For Sr2HfTiO6 (P4/mmm), the biaxial strain in the (110) plane yielding a volume per atom of 14.1 Å³ to within 0.1 Å³ is sought. PBE calculations with SIESTA 5.4.2 are used for this purpose. No settings other than 0, +1.5, +3 and +4.5 % were available for the calculations.

The search is started at 0 %, where 13.2 Å³ is obtained. The value obtained so far was too low. Since stretching a crystal usually gives it more volume, the search was moved to +1.5 %, where 13.5 Å³ was obtained.

From a straight line through the two most recent results, the target is expected at about +4.5 %. At +4.5 %, the nearest available setting, 14.1 Å³ is obtained. With this value, the target of 14.1 Å³ is reached within the tolerance after three runs, and the search was stopped.